## Finding the right biaxial strain in the (001) plane for the maximum zone-centre phonon frequency without LO shift of ScN (rock salt)

You wanted to know what biaxial strain in the (001) plane brings the maximum zone-centre phonon frequency without LO shift of ScN (rock salt) to 353.4 cm⁻¹, give or take 2.0 cm⁻¹. I ran PBEsol calculations in SIESTA 5.4.2 to find out. Bear in mind that the only settings available for runs are 0, +0.8, +1.6 and +2.4 %.

I started at 0 %, which gave 309.4 cm⁻¹. The first run used a setting at one end of the range, and its result was too low. That leaves only the settings on one side, so I tried +1.6 % next, which gave 336.9 cm⁻¹. Drawing a straight line through the last two results gives about +2.56 % for the target. The closest setting I could use was +2.4 %, and there the result was 352.9 cm⁻¹. That falls within the tolerance, so no further runs were needed.